## Crystals that contain silicon screened by band gap

Of 9 crystals that contain silicon, one with a band gap of 1.5 eV, within 0.2 eV, is sought. Each candidate is calculated in turn with HSE06@PBE in GPAW. Structural relaxation was done separately, with PBE. The table gives the known mean atomic mass of each candidate.

```
candidate          mean atomic mass (u)
Si3Ge3N8 (R3)                     29.59
HfSiGeSe6 (P2)                    83.67
ZnSiN2 (R-3m)                     30.37
In2Si2O7 (C2/m)                   36.16
HfSi3O8 (Immm)                    32.56
SnSiO4 (I4_1/amd)                 35.13
ZrSiO4 (P6_3mc)                   30.55
Si2CO6 (C2)                       18.24
SiSn3O8 (R-3)                     42.68
```

Earlier results for crystals that contain silicon show that those with a higher mean atomic mass mostly have a smaller band gap. This guides the choice among the candidates.

First candidate: ZnSiN2, with a band gap of 3.4 eV. Since the last result is too high, the next candidate has a higher mean atomic mass: In2Si2O7, at 36.16 u, giving 4.4 eV. The result for In2Si2O7 moved away from the target, against the rule of thumb. So mean atomic mass is not all that counts. The search continues. Since the last result is too high, the next candidate has a higher mean atomic mass: SiSn3O8, at 42.68 u, giving 2.5 eV. Too high, so a crystal with a higher mean atomic mass is next: HfSiGeSe6, with mean atomic mass 83.67 u. It gives 1.5 eV. This crystal is the one sought, and the search ends.